Searching crystals that contain tantalum for a target effective hole mass

The task is to find a crystal with an effective hole mass of 0.751 mₑ, within 0.060 mₑ, among 8 crystals that contain tantalum. Calculations run one by one with mBJ in VASP. The crystal structures were relaxed beforehand with r2SCAN.

The following table gives the minimum direct gap of each candidate. All values come from earlier calculations.

```
candidate	structure	minimum direct gap (eV)
TaIrSn	half-Heusler	1.7
TaIrSi	half-Heusler	1.6
TaIrGe	half-Heusler	1.8
Y2TaNbO8	P2	4.5
LiTaO3	R-3c	4.8
TaBiO4	P-4m2	2.4
LaTaPb2O6	C2/m	3.3
LaYTa2O8	C2	5.3
```

Known trend for crystals that contain tantalum: minimum direct gap and effective hole mass mostly rise together. The choice of candidates follows this.

TaBiO4 is calculated first. It gives 0.981 mₑ.

That is too high. Next comes a crystal with a smaller minimum direct gap: TaIrSn, at 1.7 eV. It gives 0.709 mₑ.

This crystal fits. The search is complete after two runs.